Here's a search through 10 crystals of space group R3 that contain oxygen for a band gap of 1.73 eV (tolerance 0.10 eV). Each band gap is an r2SCAN calculation in GPAW, done one candidate at a time. The structures themselves come from an earlier relaxation with PBEsol, not with the method used here.

The mean atomic mass is already known for every candidate:

| candidate | mean atomic mass (u) |
|---|---|
| Li2HfMoO6 | 38 |
| ScAlO3 | 24 |
| Y2AlGa3In2O12 | 42 |
| LuAlGa2O6 | 44 |
| Na2BiSbO6 | 47 |
| Sc2GaInO6 | 37 |
| YAlGaInO6 | 40 |
| Y2Al3GaIn2O12 | 38 |
| MgZnSi2O6 | 24 |
| AlGa2InO6 | 38 |

What helps here is that, in earlier results for crystals of space group R3 that contain oxygen, a higher mean atomic mass has mostly come with a smaller band gap. So the mean atomic mass can guide which one to check. Starting with MgZnSi2O6, the calculated band gap is 5.41 eV. Since the result is above the target, I picked a crystal with a higher mean atomic mass, Na2BiSbO6 with 47 u, and got 1.09 eV. A straight line through the last two results puts the target at a mean atomic mass of about 44 u. Of the candidates left, LuAlGa2O6 is closest (44 u), and it gives 3.88 eV. After three runs, I have to report that the search came up empty. The results and the search rule both point to a mean atomic mass somewhere between 44 u and 47 u, and there's no untried candidate in that interval. Na2BiSbO6's value of 1.09 eV was the nearest we got.